Crystals of space group Cc: selection by minimum direct gap

Among 10 crystals of space group Cc, one is sought whose minimum direct gap lies within 0.090 eV of 3.608 eV. The minimum direct gap is obtained candidate by candidate from TPSS calculations in VASP 6.6.1. Structural relaxation had been carried out earlier with r2SCAN. The candidates and their known mean atomic masses are listed here.

| candidate | mean atomic mass (u) |
|---|---|
| GaAl3As4 | 56.29 |
| Ca2YNbO6 | 35.80 |
| GaAl3N4 | 25.84 |
| Al3GaSb4 | 79.71 |
| YNbCd2O6 | 50.26 |
| Al3GaP4 | 34.32 |
| WSnO5 | 54.65 |
| YNbZn2O6 | 40.86 |
| Mg2SiGeO6 | 24.53 |
| YMg2NbO6 | 32.64 |

Within crystals of space group Cc, earlier work shows that a smaller minimum direct gap is mostly found together with a higher mean atomic mass, and candidates are chosen accordingly. The search begins with Mg2SiGeO6, which gives 4.044 eV. With the result above the target, YMg2NbO6 follows, having a mean atomic mass of 32.64 u, which is higher. Its result is 3.632 eV. This crystal meets the target within the tolerance and is the one sought, found after two runs.